Tuning the minimum direct gap of MgZnO2 (Cmmm) through the biaxial strain in the (001) plane

My goal was a minimum direct gap of 2.07 eV for MgZnO2 (Cmmm), within 0.01 eV, by adjusting the biaxial strain in the (001) plane. I did the calculations in SIESTA 5.4.2 at the PBE+D3 level. I can't choose the setting freely. The runs can be done at -1.6, -0.8, 0, +0.8 and +1.6 % and at no other values.

My first run, at -0.8 %, gave 2.03 eV.

This was too low. To see which way the value moves, I ran 0 % as well and got 2.05 eV.

A linear estimate from the two latest runs gives about +0.80 %. The nearest available setting is +0.8 %, and there the result was 2.07 eV.

Close enough to the target, so I stopped here.

I have put all of these runs in a table below, in the order they were done.

| strain (%) | minimum direct gap (eV) |
|---|---|
| -0.8 | 2.03 |
| 0 | 2.05 |
| 0.8 | 2.07 |